Finding the biaxial strain in the (111) plane that gives PdSe2 (Pa-3) the volume per atom we want

We want the biaxial strain in the (111) plane at which the volume per atom of PdSe2 (Pa-3) reaches 20.402 Å³, within 0.020 Å³, and we find it with MACE-MPA-0 calculations in MACE 0.3.16. We can only run calculations at -1.5, -1, -0.5 and 0 %, so those are the settings we have to work with.

We start at -0.5 % and get 20.314 Å³. Right now we are too low. Here the physics helps: stretching a crystal usually gives it more volume. That points us to 0 %, which gives 20.416 Å³. Close enough: the result sits within the tolerance, so the search ends here.